Calculations with PET-OMat-S in UPET determine the share of Se replaced by Te at which the density of Cd2SeS (P3m1) comes to 4.983 g/cm³, within 0.008 g/cm³. Runs are available only at 0, 33.3, 66.7 and 100 %.

The search starts at 66.7 %, which gives 5.099 g/cm³.

The value is above the target. To find the direction, a second run is made at 0 %, giving 4.980 g/cm³. This lies within the tolerance of the target, so the search ends.